At which pressure does Li2AuSn (F-43m) have a Poisson's ratio of 0.393, within 0.003? This is determined with PET-OMAD-S calculations in UPET. Only the following settings are available for runs: 0, 4, 8 and 16 GPa.

At 4 GPa, the result is 0.352. This is too low, and one run does not show which direction raises it. A second run at 0 GPa gives 0.330.

The last two runs, joined by a straight line, meet the target at roughly 11.5 GPa. The next run is at 8 GPa: 0.369. A straight-line estimate gives about 12.9 GPa. The nearest setting, 16 GPa, yields 0.393. This is close enough to 0.393. The search is complete.